### Finding a target density among crystals that contain hafnium

It is to be determined which of 13 crystals that contain hafnium reaches a density of 11.6 g/cm³, with a tolerance of 0.3 g/cm³. The calculations are run one candidate at a time in VASP, with PBE. Already available for all candidates is the mean atomic mass, as listed below.

| candidate | structure | mean atomic mass (u) |
|---|---|---|
| HfNi3 | P6_3/mmc | 88.64 |
| HfTa3C4 | Pm-3m | 96.17 |
| Y2Hf2O7 | Fd-3m | 58.80 |
| Ba3Hf3Al2N2 | P-4m2 | 102.94 |
| ZrHfSe4 | P4/mmm | 97.60 |
| BaSrHfTiO6 | I-4 | 54.73 |
| HfTa4WC6 | P3m1 | 96.52 |
| HfSiO4 | P6_3mc | 45.10 |
| Hf8AlGa3 | P422 | 138.67 |
| ZrHfMo2O8 | C222 | 49.13 |
| HfGaN2F | P-6m2 | 59.05 |
| Zr2Hf2C3N | R-3m | 73.68 |
| ZrHfGe2O8 | P2 | 45.25 |

Among crystals that contain hafnium, a higher mean atomic mass has mostly been found together with a higher density in earlier results. The choice of the next candidate was guided by this.

For ZrHfGe2O8, the first candidate, a density of 6.0 g/cm³ is calculated. Too low a value is found, so the search moves to a higher mean atomic mass. For HfTa3C4, with 96.17 u, 13.9 g/cm³ is obtained. The linear estimate from the last two results is a mean atomic mass of about 81.35 u. The remaining candidate nearest to that is HfNi3, at 88.64 u, and it gave 11.4 g/cm³. This crystal matches the target of 11.6 g/cm³ within the tolerance and is taken as the result of the search.